We look for a crystal among 14 crystals that contain niobium whose formation energy is -0.4771 eV/atom, to within 0.1000 eV/atom. Candidates are calculated one by one with LDA in VASP. We already have the mean nearest-neighbour distance of every candidate from earlier calculations. These values are:

| candidate | mean nearest-neighbour distance (Å) |
|---|---|
| NbRuW2O8 (Cmmm) | 1.9682 |
| Hf3NbO8 (P-4m2) | 2.0475 |
| NbSi2 (I4/mmm) | 2.6616 |
| HfTiNbWO8 (Pm) | 1.9743 |
| NbP (NiAs type) | 2.5213 |
| Nb3Cr2N5 (P-6m2) | 2.1131 |
| NbRuMo2 (F-43m) | 2.6980 |
| TaNb2P3 (Immm) | 2.4737 |
| Li2NbBiO6 (R-3) | 1.9398 |
| SrNbAsS6 (P312) | 2.4367 |
| NbP (P6_3/mmc) | 2.4270 |
| TaNb5 (P2/m) | 2.7958 |
| NbCrAlC (P6_3mc) | 2.1719 |
| Hf2NbCr2N5 (R3m) | 2.1149 |

Earlier results for crystals that contain niobium show that those with a larger mean nearest-neighbour distance mostly have a higher formation energy. This guides the choice of the next candidate.

We start with NbP (NiAs type). Its formation energy is -1.0330 eV/atom.

The value lies below the target. The next candidate, NbSi2, has a larger mean nearest-neighbour distance of 2.6616 Å and yields -0.5333 eV/atom.

That matches the target of -0.4771 eV/atom, so this crystal is the one sought.